Search over biaxial strain in the (100) plane for a target mean nearest-neighbour distance in NbMo (Cmmm)

Using GPAW with r2SCAN, we locate the biaxial strain in the (100) plane at which NbMo (Cmmm) reaches a mean nearest-neighbour distance of 2.8044 Å to within 0.0030 Å. The available settings are limited to -1.5, 0, +1.5 and +3 %.

Our starting point is +1.5 %, with a result of 2.7873 Å.

We know that stretching a crystal usually moves its atoms apart. As the present value is too low, the search continues with +3 % and obtains 2.8054 Å.

The search therefore ends after two runs, since the result falls within the tolerance.

An interpolation between the runs places exactly 2.8044 Å at about +2.92 %.